TaSiSnC (Pmm2): the pressure required for a prescribed mean nearest-neighbour distance

To determine at which pressure the mean nearest-neighbour distance of TaSiSnC (Pmm2) comes to 2.1198 Å (within 0.0020 Å), we performed a series of PET-OMat-S calculations with UPET 0.3.1. Runs can be carried out only at 0, 2.5, 5, 7.5 and 10 GPa, with no intermediate settings.

A first calculation at 0 GPa gives a value of 2.1429 Å. So far the value is too high. It is known that pressure usually brings the atoms closer together, and the search therefore continues with 2.5 GPa, for which we obtain 2.1324 Å. From a straight line through the last two points, the target should lie at roughly 5.5 GPa. The run at 5 GPa, the nearest setting available, yields 2.1229 Å. The value approaches the target but does not yet reach it. Going further, to 10 GPa, gives 2.1064 Å. With the target bracketed by the runs at 5 GPa and 10 GPa, the intermediate setting 7.5 GPa was tried next and yields 2.1142 Å. No available setting reproduces 2.1198 Å within the tolerance. The results for the neighbouring settings 5 GPa and 7.5 GPa enclose the target, and the one for 5 GPa, 2.1229 Å, comes closest. Interpolating linearly between them places the target at about 5.9 GPa.

A full record of these runs, arranged in the order in which they were performed, is given in the table that follows.

```json
[
  {"pressure (GPa)": 0, "mean nearest-neighbour distance (Å)": 2.1429},
  {"pressure (GPa)": 2.5, "mean nearest-neighbour distance (Å)": 2.1324},
  {"pressure (GPa)": 5, "mean nearest-neighbour distance (Å)": 2.1229},
  {"pressure (GPa)": 10, "mean nearest-neighbour distance (Å)": 2.1064},
  {"pressure (GPa)": 7.5, "mean nearest-neighbour distance (Å)": 2.1142}
]
```